This section finds the biaxial strain in the (0001) plane giving Ge2PbTe3 (P-3m1) a density of 7.24 g/cm³, within 0.01 g/cm³, using PBEsol calculations in VASP 6.6.1. No runs are provided outside the set -0.5, 0, +0.5 and +1 %.

Starting value: 7.20 g/cm³ at 0 %.

Value so far: too low. Physically, stretching a crystal usually lowers its density. The search therefore moves to −0.5 %, with the result 7.24 g/cm³.

That lies within the tolerance, so no further runs are made.